We look for a crystal with a volume per atom of 21.49 Å³, within 0.40 Å³, among 10 crystals that contain lutetium. Each candidate is calculated separately with HSE06, using the unnamed code.

For all candidates, the mean atomic mass is known in advance, as shown below.

| candidate | structure | mean atomic mass (u) |
|---|---|---|
| LuIn3C3 | P6_3/mmc | 79.4 |
| Lu2SeS | P4/mmm | 115.2 |
| LiLuRhSb | F-43m | 101.6 |
| LuWO4 | Cmmm | 70.5 |
| LuScB2O6 | R-3 | 33.8 |
| Lu2ScAlO6 | C2/m | 51.8 |
| LuSe | rock salt | 127.0 |
| LuS | rock salt | 103.5 |
| Lu2CuO4 | I4/mmm | 68.2 |
| Lu4SeS3 | Pm-3m | 109.4 |

Earlier results for crystals that contain lutetium show that those with a higher mean atomic mass mostly have a larger volume per atom. This trend guides the choice of the next candidate. For Lu4SeS3, the first candidate, the result is 20.15 Å³. As the result falls short of the target, we turn to a crystal with a higher mean atomic mass, namely Lu2SeS (115.2 u), which yields 20.85 Å³. A straight line through the last two results puts the target at a mean atomic mass of about 120.5 u. Of the candidates left, LuSe (127.0 u) comes nearest, and it gave 22.20 Å³. In total the search used three runs. By the results obtained and the rule that steered the choice of candidates, the crystal being sought should have a mean atomic mass somewhere between 115.2 u and 127.0 u. Since none of the remaining candidates lies in this range, the search ends without finding one. Among the results, Lu2SeS came closest with 20.85 Å³.